# Finding the right biaxial strain in the (001) plane for a chosen in-plane stress in Cu3AuSn4 (Pmma)

At which biaxial strain in the (001) plane does the in-plane stress of Cu3AuSn4 (Pmma) reach 1.076 GPa, within 0.200 GPa? Calculations with PET-MAD-S 1.6 in UPET can answer this. Runs were possible at a fixed set of settings only. These were -2, -1, +1 and +2 %.

At +2 %, the calculation gives 2.203 GPa. The search tries +1 % next and gets 1.203 GPa. The reason for this choice is simple. The value was too high, and more stretching needs more tensile stress. This is close enough to the target of 1.076 GPa. The search stops after two runs.